**Searching among crystals of space group R-3m that contain oxygen for a given refractive index at 589 nm with excitons**

The question is which of 17 crystals of space group R-3m that contain oxygen has a refractive index at 589 nm with excitons of 1.87 to within 0.02. The refractive index at 589 nm with excitons is obtained candidate by candidate from HSE06+BSE calculations in VASP. The geometries were taken from an earlier relaxation with r2SCAN, a method different from the one used here. The following list gives the known mean atomic mass for all candidates.

| candidate | mean atomic mass (u) |
|---|---|
| Mg3ZnSi2O8 | 23.0 |
| Ba3P2O8 | 46.3 |
| YCuO2 | 46.1 |
| Mg3ZnSn2O8 | 36.0 |
| Ba3As2O8 | 53.1 |
| Mg2Al3GaO8 | 23.4 |
| YAuO2 | 79.5 |
| Mg2ZnCdO4 | 36.3 |
| Sr3Ta2O8 | 57.9 |
| NaYO2 | 36.0 |
| Ba3Ta2O8 | 69.4 |
| Mg2GaIn3O8 | 42.2 |
| LiAlO2 | 16.5 |
| YAgO2 | 57.2 |
| Mg3ZnGe2O8 | 29.4 |
| Ba3Nb2O8 | 55.8 |
| Ca3Ta2O8 | 46.9 |

Among crystals of space group R-3m that contain oxygen, a higher mean atomic mass has mostly gone together with a higher refractive index at 589 nm with excitons in earlier results. This trend, which we apply only within crystals of space group R-3m that contain oxygen, guides our choice.

Mg2Al3GaO8 is calculated first, and its refractive index at 589 nm with excitons is 1.78. Since the result is below the target, we turn to a crystal with a higher mean atomic mass, namely Mg3ZnGe2O8 (29.4 u). It gives 1.86. This crystal satisfies the target of 1.87, which ends the search.